## Screening crystals with the Heusler structure that contain tin by volume per atom

We look for a crystal with a volume per atom of 14.773 Å³ within 0.200 Å³ among 11 crystals with the Heusler structure that contain tin. Each candidate gets its own LDA calculation in GPAW. We start from the known mean atomic mass of all candidates:

| candidate | mean atomic mass (u) |
|---|---|
| LiPd2Sn | 84.62 |
| TiNi2Sn | 70.99 |
| ZrNi2Sn | 81.83 |
| ScNi2Sn | 70.26 |
| YAg2Sn | 105.84 |
| ScPt2Sn | 138.46 |
| LuNi2Sn | 102.77 |
| HfNi2Sn | 103.65 |
| TiCo2Sn | 71.11 |
| YPt2Sn | 149.44 |
| LuPd2Sn | 126.63 |

For crystals with the Heusler structure that contain tin, earlier results link a higher mean atomic mass mostly to a larger volume per atom. We pick candidates with this in mind.

The first candidate is LuNi2Sn, and its volume per atom comes out as 15.121 Å³. That is too high, so we take a crystal with a lower mean atomic mass: LiPd2Sn, with 84.62 u. It gives 14.836 Å³. This meets the target 14.773 Å³, so this crystal is the one we look for. The search ends after two runs.